# Search over biaxial strain in the (0001) plane for a target minimum direct gap in W3MoSe8 (P-6m2)

This section follows a search for the biaxial strain in the (0001) plane that brings the minimum direct gap of W3MoSe8 (P-6m2) to 1.30 eV, with a tolerance of 0.01 eV, based on PBEsol runs in CP2K. Each structure entered these calculations after a prior relaxation with PBE+D3(BJ). Runs are available at -1, -0.5, 0, +0.5 and +1 % and at no other settings, which means the setting in question can only be one of these.

Starting at 0 %, the calculation gives 1.28 eV.

Since the value is too low and one run cannot indicate the direction, a second calculation is carried out at +1 %, with a result of 1.18 eV.

The previous step moved away from the target, so the calculation is repeated at −1 %, on the other side, giving 1.39 eV.

The target now lies between the results at −1 % and 0 %, so the next run is made at −0.5 %, between the two, and gives 1.33 eV.

The search ended without a setting inside the tolerance. Between the neighbouring settings −0.5 % and 0 %, the results bracket 1.30 eV, yet both miss it by too much. The closest is 0 % with 1.28 eV, while linear interpolation places the target near −0.20 %.